## Finding the strain along [010] under uniaxial stress that gives Ti2AlGa (Cmmm) a target volume per atom

This search asks at which strain along [010] under uniaxial stress the volume per atom of Ti2AlGa (Cmmm) reaches 15.395 Å³, within 0.006 Å³. PBEsol calculations in VASP answer it. The data set contains runs at -0.75, 0, +0.75 and +1.5 % only.

Starting at 0 %, the calculation gives 15.430 Å³. The current value is too high, and stretching a crystal usually gives it more volume. The search therefore continues with -0.75 %, where it finds 15.393 Å³. This lies within the tolerance, so the search stops. Between the runs, interpolation reaches exactly 15.395 Å³ at roughly -0.709 %.